## Candidates among crystals that contain titanium with a prescribed density

A crystal with a density of 9.2 g/cm³, to within 0.2 g/cm³, is to be found among 12 crystals that contain titanium. Each candidate is calculated in turn with PET-OMat-S in UPET 0.3.1.

For all candidates, the mean atomic mass is known beforehand. The values are listed below.

```
candidate    structure  mean atomic mass (u)
TiCo8Mo3         P-4m2                 67.27
TiNi6Ir2Si3         Pm                 72.39
TiIr2WO8          Cmm2                 62.01
Ti5VC4           P-3m1                 33.83
TiVMnRu           P4mm                 63.70
BaTi2PbO6         Pmm2                 53.63
TiSiN           Pmn2_1                 29.99
Ti3AlN4          Pm-3m                 28.33
Ti3V2CN4          R-3m                 31.35
NaTiIN             R3m                 52.94
Ba2HfTiO6        Fm-3m                 59.70
TiTa2NbO8         Pmmm                 52.56
```

For crystals that contain titanium, earlier results indicate that the mean atomic mass and the density mostly rise together. Candidates were therefore chosen on this basis.

First, NaTiIN is calculated, giving a density of 4.7 g/cm³. The last value lies below the target. Moving to a higher mean atomic mass, TiNi6Ir2Si3 (72.39 u) is calculated, and 9.9 g/cm³ is obtained. A straight line through the last two results puts the target at a mean atomic mass of about 69.77 u. Of the remaining candidates, TiCo8Mo3 comes closest with 67.27 u, and it gives 9.3 g/cm³. The target 9.2 g/cm³ is thereby met, so this crystal was taken as the one looked for.